Among 14 crystals that contain magnesium, a bulk modulus of 136.16 GPa (tolerance 4.00 GPa) is sought. Each candidate is calculated in turn with MACE-MPA-0 using MACE 0.3.16. Previously calculated formation energy for each candidate:

```
candidate    structure  formation energy (eV/atom)
MgHfIn2O6        P-3m1                     -2.3524
LiMgPtSn         F-43m                     -0.6692
MgGeSe3            R-3                     -0.4726
MgAlGa3CdS8        R3m                     -0.7835
RbMgHBr2          Pmmm                     -1.2505
Mg2Mn4SeS5        P3m1                     -0.8090
Mg4ReN4          P-43m                     -0.1165
Mg2Zn3CdO6          Pm                     -1.8183
Mg4HfSnO8         C2/m                     -2.7851
Mg2SiSnN4         Ama2                     -0.7342
Mg3CdO4             Pm                     -2.3362
MgZn6CdO8         Imm2                     -1.6288
MgGeAsN           P3m1                     -0.4044
MgZn2O3           P3m1                     -1.9713
```

Among crystals that contain magnesium, a higher formation energy mostly goes with a lower bulk modulus, according to earlier results. The search uses this.

Starting with MgGeSe3 gives a bulk modulus of 50.95 GPa.

The result falls short of the target. Next is a crystal with a lower formation energy, Mg3CdO4 (-2.3362 eV/atom), which gives 97.30 GPa.

To bring the value up, Mg4HfSnO8 is taken next, with a lower formation energy of -2.7851 eV/atom. It gives 137.44 GPa.

The target value 136.16 GPa is met by this crystal, and the search stops.